The aim was to identify the biaxial strain in the (0001) plane at which WMo2 (CdI2 type) has an in-plane stress of −4.8 GPa, within 0.5 GPa. To this end, r2SCAN calculations were carried out with VASP 6.6.1. Runs can be performed only at the settings -1, -0.5, +0.5 and +1 %, and no intermediate values are accessible.

A value of 4.8 GPa resulted from the initial run at +1 %. The value obtained so far was too high. Since more stretching needs more tensile stress, the search moved to +0.5 %, which gave 2.4 GPa.

Linear estimation from the last two runs gives approximately −1.00 %. The calculation was therefore performed at −1 %, the nearest setting available, and gave −4.8 GPa. This result agrees with the target within the tolerance, so that no further runs were required.